**Finding a crystal with a wanted band gap among crystals of space group Fm-3m**

The question is which of 10 crystals of space group Fm-3m reaches a band gap of 2.62 eV, with a tolerance of 0.10 eV. PBEsol calculations in the unnamed code test one candidate at a time. From earlier calculations, the formation energy of every candidate is already known.

```
candidate   formation energy (eV/atom)
Cs2CuBiCl6                     -1.3822
Cs3AlF6                        -3.1604
CeTl3F6                        -2.4456
LaCl3                          -2.1800
Nb6AlSnC2                      -0.2182
Sr2NbInO6                      -2.6527
AlFe6BiN2                      -0.0604
K2AgSbCl6                      -1.2608
Ba2ZrRuO6                      -2.6511
Au7Mo                           0.2479
```

The choice rests on earlier results for crystals of space group Fm-3m, in which a higher formation energy mostly comes with a smaller band gap.

Cs3AlF6 comes first. Its band gap is 6.49 eV. The result is too high. Next is K2AgSbCl6, whose formation energy is higher at -1.2608 eV/atom, and it gives 1.08 eV. A straight line through the last two results puts the target at a formation energy of about -1.8015 eV/atom. Of those left, LaCl3 comes nearest (-2.1800 eV/atom), and it gives 2.62 eV. This crystal is the one that was looked for, so the search ends here.